### Screening crystals that contain molybdenum by maximum zone-centre phonon frequency without LO shift

The question is which of these 12 crystals that contain molybdenum has a maximum zone-centre phonon frequency without LO shift of 162.46 cm⁻¹, within 30.00 cm⁻¹. The maximum zone-centre phonon frequency without LO shift is calculated with r2SCAN in the unnamed code, one candidate at a time.

The following list gives the mean atomic mass of each candidate, known in advance.

```
candidate  structure  mean atomic mass (u)
WMoSi2Ge2       P4mm                  80.2
W2MoC3         P-6m2                  83.3
TiNbRuMo       F-43m                  84.4
Nb2RuMo       P4/mmm                  95.7
RuMo            R-3m                  98.5
SrMoO4        I4_1/a                  41.3
TaWMoC2          R3m                  97.0
TaMo2N3        P-62m                  69.1
Ti2Mo2CN       I-4m2                  52.3
HfMoO5          C2/m                  50.6
MoO2          rutile                  42.6
Mo2C       CdI2 type                  68.0
```

For crystals that contain molybdenum, earlier results link a higher mean atomic mass to a lower maximum zone-centre phonon frequency without LO shift in most cases. This is used to pick the next candidate. Starting with TaMo2N3, the calculated maximum zone-centre phonon frequency without LO shift is 601.51 cm⁻¹. That is too high, so the next pick has a higher mean atomic mass: RuMo, with 98.5 u. It gives 156.33 cm⁻¹. That matches the target within the tolerance, so the search stops with this crystal.